### Tuning the density of HfN (rock salt) by strain along [111] under uniaxial stress

At which strain along [111] under uniaxial stress does the density of HfN (rock salt) come to 13.73 g/cm³, within 0.01 g/cm³? Calculations with optB88-vdW in CP2K are used to answer this. Results can be obtained for -0.8, 0, +0.8 and +1.6 %, and for no setting in between or beyond.

Starting at +0.8 %, the result is 13.77 g/cm³. The last result is too high. Given that stretching a crystal usually lowers its density, the search moves to +1.6 %. This setting yields 13.73 g/cm³. This run is within the tolerance. No further settings are tried.